We want the biaxial strain in the (110) plane at which RuSn2 (I4/mcm) has an in-plane stress of -4.843 GPa, give or take 0.400 GPa, and find it with BEEF-vdW in VASP. The runs are restricted to -2, -1, +1 and +2 %. No other settings can be used.

A first calculation at +2 % yields 3.588 GPa. The current value is too high. It is known that more stretching needs more tensile stress, so +1 % is the sensible next step. The run at +1 % gives 1.933 GPa. Drawing a straight line through the last two results puts the target at roughly -3.1 %. We therefore run at -2 %, the closest setting available, and get -4.782 GPa. That is close enough to the target of -4.843 GPa, and the search stops after three runs.